**Search over strain along [0001] under uniaxial stress for a target mean nearest-neighbour distance of ZnSiN2 (P3m1)**

The aim was to find the strain along [0001] under uniaxial stress that brings the mean nearest-neighbour distance of ZnSiN2 (P3m1) to 1.7819 Å, within 0.0004 Å. I calculated it with PET-MAD-S 1.6 in UPET. Calculations are possible at -1, 0, +1 and +2 % only, and at no other setting.

At +1 %, the first run gives 1.7793 Å.

The current value is too low. From physics, stretching a crystal usually moves its atoms apart. The next setting is therefore +2 %, and there the value is 1.7820 Å. This is within the tolerance, so I ended the search here.